The question addressed here is which pressure gives InTe (rock salt) a Fermi velocity of 11.15 ×10⁵ m/s, with a tolerance of 0.06 ×10⁵ m/s. The answer is obtained from LDA calculations in GPAW 26.7.0. Runs can be carried out at 0, 1.5, 3 and 6 GPa only.

The search begins at 0 GPa, where the result is 10.51 ×10⁵ m/s. At the extreme setting used first, the computed value is too low. The remaining settings lie on a single side, and 1.5 GPa is taken next. It gives 10.86 ×10⁵ m/s. A straight line through the last two runs reaches the target at about 2.7 GPa. The nearest available setting is 3 GPa, which gives 11.16 ×10⁵ m/s. As this lies within the tolerance, the search terminates here.